This search looks for the pressure at which the bulk modulus of Al (fcc) equals 105.59 GPa, with a tolerance of 2.00 GPa. The calculations are done with PBEsol in VASP. Results can be obtained at 0, 2.5, 5 and 10 GPa, but not at intermediate settings.

The first run, at 0 GPa, gives 83.08 GPa. A value too low at the extreme setting leaves settings on one side only. Of these, 2.5 GPa comes next. Its result is 94.14 GPa. By a linear estimate from the two most recent runs, the target lies at about 5.1 GPa. At 5 GPa, the nearest available setting, the result is 104.82 GPa. The target was 105.59 GPa. This result is within the tolerance, so no further run is needed.